Problem: at which strain along [111] under uniaxial stress does the volume per atom of MgCr2O4 (spinel) reach 10.215 Å³, within 0.005 Å³? We answer this with PBEsol calculations in VASP 6.6.1. Calculations are available only at the following settings: -2.4, -1.6, -0.8 and 0 %.

We begin at 0 % and obtain 10.320 Å³. The value so far is too high. Because stretching a crystal usually gives it more volume, the next setting should lie on the side this indicates, so we try -1.6 %. It gives 10.248 Å³.

Next, a straight line through the two latest points suggests about -2.33 %. The nearest available choice, -2.4 %, yields 10.213 Å³. Here the result meets the target within the tolerance, and the search is complete after three runs.